## Finding the number of layers that gives CuCl2 (C2/m) the electron affinity I want

Which number of layers brings the electron affinity of CuCl2 (C2/m) to 6.252 eV, within 0.006 eV, can be answered with r2SCAN+D3(BJ) calculations in the unnamed code, and that is what was done here. Keep in mind that the available settings are limited to 1, 2, 3 and 4 layers.

A first calculation at 4 layers comes out at 6.372 eV. The first run used the setting at the very end of the range, and its result was too high, so the search continued with the settings on the only side left, beginning with 3 layers. It gave 6.358 eV. Since the value moved the right way but fell short, 2 layers comes next and gives 6.329 eV. The change was in the right direction, though not enough of it, so the next run continues to 1 layer. The result is 6.256 eV. That meets the target within the tolerance, so we can stop here.

Here is the full list of runs, in the same order as I went through them above.

| layers | electron affinity (eV) |
|---|---|
| 4 | 6.372 |
| 3 | 6.358 |
| 2 | 6.329 |
| 1 | 6.256 |